## Uniaxial strain along z as a control on the energy above the undeformed crystal of InP (zinc blende)

Using r2SCAN in the unnamed plane-wave code, we look for the uniaxial strain along z that brings the energy above the undeformed crystal of InP (zinc blende) to 4.7 meV/atom, within 0.3 meV/atom. We treat the settings as a discrete list: +0.5, +1, +1.5, +2, +2.5 and +3 %. A run at any value outside this list is not possible.

The first run, at +0.5 %, gives 0.2 meV/atom. So far the result is too low. We know that the energy rises as the crystal is deformed further. This points us to +1.5 %, and the run there gives 1.8 meV/atom. The last step goes the right way but not far enough, so we move on to +2.5 %. It gives 4.8 meV/atom. This is within the tolerance, so the search stops here.